Among 11 crystals of three elements, the one sought has a band gap of 2.1 eV, allowing 0.1 eV. Its band gap is obtained candidate by candidate with TASK in GPAW 26.7.0. The crystal structures had been relaxed with PBE before these calculations.

The table lists the candidates with their known mean atomic masses.

| candidate | structure | mean atomic mass (u) |
|---|---|---|
| SrIn2As2 | P6_3/mmc | 93.42 |
| Ga3SbAs2 | Cm | 80.13 |
| Si3CO8 | C2/m | 18.69 |
| Si3PbC4 | P3m1 | 42.44 |
| Zn2CdSe3 | P3m1 | 80.01 |
| GaAlSb2 | R3m | 85.06 |
| Ge3Sn2Te5 | Cm | 109.33 |
| Si3GeC4 | P3m1 | 25.62 |
| Si3SnC4 | P3m1 | 31.38 |
| ZrPtSi | half-Heusler | 104.80 |
| TiNiSi | half-Heusler | 44.88 |

Within crystals of three elements, earlier results link a higher mean atomic mass to a smaller band gap in most cases, which guides the choice of candidates. Starting with Ge3Sn2Te5 gives 0.6 eV. With the result too low, Zn2CdSe3 is chosen for its lower mean atomic mass of 80.01 u. It returns 2.2 eV. With this result, the crystal sought has been found, and the search stops after two runs.